**Setting the band gap of NaBiO2 (P4mm) by pressure**

For NaBiO2 (P4mm), which pressure gives a band gap of 0.919 eV within 0.010 eV? Calculations with PBE in FLEUR MaX-R8.1 answer this. We can run at 0, 2.5, 5 and 7.5 GPa and at no other setting.

The first run is at 0 GPa. It gives 1.234 eV. Too high on the first run, which used an end setting. The remaining settings all lie on one side. Next: 2.5 GPa. Result: 1.046 eV. A straight line through the last two runs reaches the target at about 4.2 GPa. The nearest available setting is 5 GPa. It gives 0.946 eV. Right direction, too small a step. We go on to 7.5 GPa. Result: 0.882 eV. The search ends without a match. 5 GPa and 7.5 GPa are neighbours, and their results bracket 0.919 eV. Both miss the tolerance. The closest is 5 GPa at 0.946 eV. Linear interpolation puts the target near 6.1 GPa.